### Finding the strain along [001] under uniaxial stress at which Ti2SiGe3 (C2) reaches a given transverse strain

The aim was to find the strain along [001] under uniaxial stress at which the transverse strain of Ti2SiGe3 (C2) reached -0.109 %, within 0.030 %. Calculations with PET-MAD-S 1.6 in UPET 0.3.1 were used to answer this. The workflow allowed runs at -1, -0.5, +0.5 and +1 % and at no other settings.

A first calculation was made at +1 %. The result was -0.266 %. The run left the value too low. As a crystal that is stretched in one direction usually shrinks across it, the setting was moved to -0.5 %, and the result was 0.148 %. From the last two runs, a linear estimate placed the target near +0.43 %. The nearest available setting, +0.5 %, gave -0.129 %. This value was accepted as within the tolerance, which ended the search.